**Finding the share of Al replaced by Ga that gives Al2O3 (R-3c) a chosen maximum zone-centre vibration frequency**

In this part I wanted to find out at which share of Al replaced by Ga the maximum zone-centre vibration frequency of Al2O3 (R-3c) reaches 689.23 cm⁻¹, within 3.00 cm⁻¹. To answer this I ran calculations with PET-OMAD-S in UPET 0.3.1. My calculations are limited to the settings 0, 25, 50, 75 and 100 %.

I started at 75 % and got 678.65 cm⁻¹. With the value too low and only one point so far, I needed a second run to see the trend. At 50 % I got 690.80 cm⁻¹.

Because this result is within the tolerance of the target, I did not need any further runs. Between the runs, the value should pass exactly 689.23 cm⁻¹ at about 53.2 %, according to an interpolation.